The question here is at which pressure the lattice parameter a of Si2Ge (Imma) reaches 3.8791 Å, within 0.0040 Å. It is answered with PBEsol calculations in GPAW. For this question the available runs cover 0, 1.5, 3, 4.5 and 6 GPa only.

At 3 GPa, the starting point, the calculation yields 3.8594 Å. Given that pressure usually shortens the lattice parameters, a result that is too low calls for a move toward 0 GPa. The run there gives 3.9011 Å. A straight line through the last two runs reaches the target at about 1.6 GPa. The nearest available setting is 1.5 GPa, which gives 3.8794 Å. This meets the target of 3.8791 Å within the tolerance, and the search is complete.